Screening films with (11-20) faces that contain phosphorus by ionisation energy

Which of 11 films with (11-20) faces that contain phosphorus has an ionisation energy of 5.9 eV, within 0.1 eV? We calculate the ionisation energy one candidate at a time with HSE06 in VASP. All structures have already been relaxed with LDA, and we use them as they are. For each candidate, the band gap is already known from earlier calculations:

| candidate | crystal structure | film | band gap (eV) |
|---|---|---|---|
| Al3GaAsP3(11-20) | R3m | 3.9 Å | 2.8 |
| AlGaPN(11-20) | P3m1 | 8.6 Å | 2.1 |
| Ga4SbAsP2(11-20) | – | 8 Å, As at the surface | 1.6 |
| AlB3As2P2(11-20) | R3m | 8.5 Å | 1.1 |
| Al2PN(11-20) | P3m1 | 5.2 Å | 2.4 |
| GaInAsP(11-20) | R3m | 6.1 Å | 0.9 |
| Ga4BiSbP2(11-20) | – | 8 Å, Bi at the surface | 1.4 |
| AlGa4As3P2(11-20) | R3m | 7.8 Å | 1.7 |
| AlInAsP(11-20) | R3m | 4.1 Å | 2.6 |
| Ga3SbP2(11-20) | P3m1 | 4.0 Å | 2.3 |
| In3AsP2(11-20) | P3m1 | 8.3 Å | 1.9 |

Among films with (11-20) faces that contain phosphorus, a larger band gap mostly goes with a higher ionisation energy, according to earlier results. The search uses this to pick candidates.

Our first calculation, for In3AsP2(11-20), yields an ionisation energy of 5.5 eV. To bring the value up, we take AlInAsP(11-20), a crystal with a larger band gap of 2.6 eV. The result is 6.0 eV. This crystal is the one the search looks for, so it ends here.